The pressure is varied until the density of states near the Fermi level of TiCo4Ge (P-6m2) lies within 0.010 states/eV per atom of 0.962 states/eV per atom. The density of states near the Fermi level is obtained with PBE in VASP. Only the settings 0, 5, 10 and 20 GPa are available for calculation.

Run 1 is at 0 GPa and gives 1.045 states/eV per atom. A value that is too high at the end of the range leaves only one direction open. This was the case for the first run. The next run used 5 GPa. The calculation gave 1.022 states/eV per atom.

A linear estimate from the last two runs places the target near 18.0 GPa. The run at 20 GPa, the nearest available setting, gives 0.926 states/eV per atom. The last two runs, joined by a straight line, point to about 14.4 GPa. The closest available setting, 10 GPa, gives 0.986 states/eV per atom. The search ends without a setting that meets the tolerance. The two neighbouring settings 10 GPa and 20 GPa bracket the target of 0.962 states/eV per atom. Their results both lie outside the tolerance. The closest result is 0.986 states/eV per atom, obtained with 10 GPa. Interpolating linearly between them gives about 14.0 GPa.